The aim is to find, among 12 crystals of space group Pm-3m, one whose Young's modulus equals 280.85 GPa within 9.00 GPa. Candidates are calculated one at a time with PBEsol, using VASP. Earlier calculations give the volume per atom for every candidate, as listed in the following table.

```
candidate  volume per atom (Å³)
CsRb3Br4                 42.030
Sc3GaC                   17.452
Li4H3I                   15.508
Ba4TeSe3                 36.944
La3InO                   25.149
Ba3GeSe4                 32.884
As                       19.544
Sc3InN4                  11.573
GaFe3C                   10.289
Ca3GeAs                  32.060
BaSr3F8                  16.779
Mg4N                     16.846
```

Earlier results for crystals of space group Pm-3m link a larger volume per atom to a lower Young's modulus in most cases, and the candidates are chosen accordingly.

We start with Ba3GeSe4, which gives 56.83 GPa.

Being below the target, the result calls for a smaller volume per atom. The next candidate, GaFe3C at 10.289 Å³, gives 282.28 GPa.

It is the crystal that was looked for, and the search ends here.